Among 11 crystals of space group I-4, one with a band gap of 1.58 eV is wanted, to within 0.08 eV. The band gap is obtained for each candidate in turn with HSE06, using VASP 6.6.1.

Previous calculations give the mean nearest-neighbour distance for each of the candidates. These values are set out in the table that follows.

<table>
<tr><th>candidate</th><th>mean nearest-neighbour distance (Å)</th></tr>
<tr><td>Zn2GaAgS4</td><td>2.341</td></tr>
<tr><td>GaInCuAgSe4</td><td>2.481</td></tr>
<tr><td>ZnInCdCuS4</td><td>2.386</td></tr>
<tr><td>Ga4SiGeSe2</td><td>2.442</td></tr>
<tr><td>ZnBeGeSnP4</td><td>2.282</td></tr>
<tr><td>HfSi5N8</td><td>1.751</td></tr>
<tr><td>MgBeGe2P4</td><td>2.275</td></tr>
<tr><td>BeAg2SiS4</td><td>2.232</td></tr>
<tr><td>GeSnS4</td><td>2.248</td></tr>
<tr><td>MgCu2GeSe4</td><td>2.423</td></tr>
<tr><td>AlAu2BSe4</td><td>2.251</td></tr>
</table>

Previous work on crystals of space group I-4 shows that a larger mean nearest-neighbour distance usually goes with a smaller band gap. Within crystals of space group I-4, this serves as a guide when choosing which candidate to calculate.

The first candidate is GeSnS4, with a band gap of 3.40 eV.

Since the result exceeds the target, GaInCuAgSe4 is chosen next for its larger mean nearest-neighbour distance of 2.481 Å. Its value is 1.07 eV.

On a straight line through the two latest results, the target corresponds to a mean nearest-neighbour distance of about 2.430 Å. Among the remaining candidates MgCu2GeSe4 is nearest, with 2.423 Å. Its value is 1.42 eV.

A linear estimate based on the last two results puts the required mean nearest-neighbour distance at about 2.396 Å. The nearest candidate left is ZnInCdCuS4, with 2.386 Å, and the calculation gives 1.81 eV.

Summary of the unsuccessful search: according to the rule used and the results to date, the required mean nearest-neighbour distance lies between 2.386 Å and 2.423 Å. No candidate left untried falls in that range. Closest value: 1.42 eV, obtained for MgCu2GeSe4.